Tuning the volume per atom of Al2Ga6TeSe7 (P3m1) by pressure

The aim is to find the pressure at which the volume per atom of Al2Ga6TeSe7 (P3m1) reaches 21.6 Å³, within 0.2 Å³. Calculations with r2SCAN+D3(BJ) in VASP answer this. Runs were possible only at the settings 0, 2, 4 and 8 GPa.

The starting point is 0 GPa. It gives 25.3 Å³. The result so far is too high. It is known that pressure lowers the volume per atom. The next run therefore uses 4 GPa. It gives 23.0 Å³. Fitting a straight line to the last two runs points to about 6.4 GPa. We take 8 GPa as the nearest option. The result is 21.7 Å³. This is close enough to the target value of 21.6 Å³. The search therefore ends.